A search was made among 14 crystals that contain gallium for a bulk modulus of 155.1 GPa, within 6.0 GPa, with each candidate calculated in turn using SevenNet-0+D3(BJ) in SevenNet. The following table records the formation energy of the candidates, taken from calculations made earlier.

| candidate | formation energy (eV/atom) |
|---|---|
| AlGa2Tl3TeSe5 (Cm) | -0.382 |
| Ga2O3 (C2/m) | -1.957 |
| AlGa2InO6 (R3) | -2.135 |
| Ga2BiSbTe6 (Pm) | -0.217 |
| ScAlGaN3 (Cc) | -1.304 |
| GaInSeS2 (Cmc2_1) | -0.683 |
| TaGaO4 (C2/m) | -2.489 |
| GaSBr (Pmmn) | -0.836 |
| GaIn4P5 (R3m) | -0.195 |
| ScGaCu2O4 (P-3m1) | -1.870 |
| Ga4TeSe3 (P3m1) | -0.497 |
| Al3Ga5Se6S2 (P3m1) | -0.652 |
| Y2GaInO6 (P-6m2) | -2.739 |
| AlGaIn2O6 (P-6m2) | -2.107 |

Earlier work on crystals that contain gallium had shown a general tendency for a higher formation energy to accompany a lower bulk modulus, and the search followed this tendency. The first candidate was ScGaCu2O4, whose bulk modulus came out as 138.0 GPa. Being too low, the result led to the choice of AlGa2InO6, a crystal with a lower formation energy of -2.135 eV/atom, which yielded 192.7 GPa. By a linear estimate from the two latest results, the target corresponds to a formation energy of about -1.953 eV/atom. The closest remaining candidate, Ga2O3 at -1.957 eV/atom, yielded 158.8 GPa. The value agreed with the target of 155.1 GPa, so this crystal was taken as the one sought.